Suppose we need the maximum zone-centre phonon frequency without LO shift of InN (zinc blende) to be 480.3 cm⁻¹, within 2.0 cm⁻¹. Calculations with PBEsol in Quantum ESPRESSO 7.5 tell us which biaxial strain in the (001) plane achieves this. Calculations are available only at the following settings: -2.4, -1.6, -0.8 and 0 %.

A first calculation at 0 % yields 450.8 cm⁻¹. The opening run was placed at the edge of the range of settings. Its result fell short of the target, which leaves only the settings on one side to explore. Moving to -0.8 % gives 461.0 cm⁻¹. From a linear estimate based on the last two runs, the target should be reached near -2.31 %. The closest setting we can use is -2.4 %, and it yields 481.0 cm⁻¹. Since this agrees with 480.3 cm⁻¹ within the tolerance, the search is complete after three runs.